The question for Hg2BrN (R3m) is at which pressure its lattice parameter a reaches 3.820 Å, within 0.008 Å. We answer it with PET-OMat-S+D3(BJ) calculations in UPET 0.3.1. The calculations can only be run at the following settings: 0, 2, 4 and 8 GPa.

A first calculation at 2 GPa yields 3.855 Å.

As pressure usually shortens the lattice parameters, and the present value is too high, the search moves towards 8 GPa. With this setting we obtain 3.750 Å.

A straight line through the last two runs reaches the target at about 4.0 GPa. The nearest setting available is 4 GPa, which gives 3.815 Å.

This agrees with the target within the tolerance, which concludes the search.

All of the runs discussed so far are collected in the following table in the order they were carried out.

\begin{tabular}{lr}
\hline
pressure (GPa) & a (Å) \\
\hline
2 & 3.855 \\
8 & 3.750 \\
4 & 3.815 \\
\hline
\end{tabular}